## The share of O replaced by S at which Ba2ZrHfO6 (P4/mmm) reaches a chosen band gap

Using PBE in Quantum ESPRESSO, I searched for the share of O replaced by S at which the band gap of Ba2ZrHfO6 (P4/mmm) equals 1.1 eV, within a tolerance of 0.1 eV. Runs are possible only at the following settings: 0, 16.7, 50, 91.7 and 100 %.

The starting point was 91.7 %, where the result was 0.7 eV. Since the value was too low and the direction was not yet known, I made a second run at 100 %, obtaining 0.6 eV.

Drawing a straight line through the last two results, one arrives at about 58.5 %. The closest setting available is 50 %, and it gave 1.1 eV. As this is within the tolerance, no further runs were needed. The search took three runs in total.